Calculations with HISS in the unnamed code are used to determine the pressure at which H4SeC7 (Pbca) reaches a minimum direct gap of 3.35 eV, allowing a deviation of 0.03 eV. The geometries were not relaxed anew here, but taken from an earlier relaxation with HSE06+D3. Calculations are available only at 0, 1, 2 and 4 GPa, so the answer can be given only in terms of these settings.

Starting at 0 GPa, the first run returns 3.63 eV. The opening run used a setting at the limit of the range, and its value turned out to be too high. This left only one side of the range open, so the search moved on to 1 GPa, where the value was 3.43 eV. Since the step moved towards the target but did not reach it, the next run goes further in the same direction, to 4 GPa, and returns 3.04 eV. A linear estimate based on the last two runs puts the target near 1.6 GPa. Since the closest setting available is 2 GPa, the run is made there, with a result of 3.29 eV. The search ends without a setting that meets the tolerance. The target of 3.35 eV lies between the results at the neighbouring settings 1 GPa and 2 GPa, yet neither comes close enough, the nearer being 2 GPa with 3.29 eV. A straight line between the two results would reach the target at about 1.6 GPa.

The complete sequence of runs set out above is given in the table below, from the first calculation to the last.

```
pressure (GPa)  minimum direct gap (eV)
0                                  3.63
1                                  3.43
4                                  3.04
2                                  3.29
```